Our aim was to identify, among 9 crystals of space group P6/mmm that contain silicon, a crystal with an elastic constant C33 of 238 GPa to within 10 GPa. Each candidate's elastic constant C33 was calculated in turn with MACE-MPA-0 in MACE.

As a starting point, the mean nearest-neighbour distance of each candidate, obtained in earlier calculations, is given in the table below.

\begin{tabular}{lr}
\hline
candidate & mean nearest-neighbour distance (Å) \\
\hline
CaZrNi6Si4 & 2.44 \\
YMn6Si4Ge2 & 2.49 \\
SrSi2 & 2.71 \\
MgCo6Si6 & 2.36 \\
GdRu3Si2 & 2.56 \\
ZrCo6Si6 & 2.37 \\
ZrNi6Si6 & 2.39 \\
YAg3Si2 & 2.77 \\
NdMn6Si6 & 2.48 \\
\hline
\end{tabular}

Among crystals of space group P6/mmm that contain silicon, a larger mean nearest-neighbour distance has generally gone together with a lower elastic constant C33 in earlier results, so the search was steered accordingly.

1. A first calculation, for NdMn6Si6, yielded an elastic constant C33 of 350 GPa.
2. The result was too high. We therefore chose a candidate with a larger mean nearest-neighbour distance, GdRu3Si2 with 2.56 Å, and obtained 237 GPa.

This is the crystal that was sought, so the search ended here after two runs.